This entry determines the biaxial strain in its plane at which MoO3 (single layer) attains an ionisation energy of 10.019 eV, within a tolerance of 0.009 eV. The calculations use PBE0@PBE and were run in GPAW. All structures used here were first relaxed with PBEsol. It should be understood that results can be obtained solely at 0, +0.75, +1.5 and +3 %.

Starting at 0 %, one obtains 9.971 eV. The first run used a setting at one end of the available range, and its result was too low. Only settings on one side therefore remain, and the next run uses +0.75 %, which gives 10.015 eV. This result agrees with the target of 10.019 eV within the tolerance, and the search ends after two runs.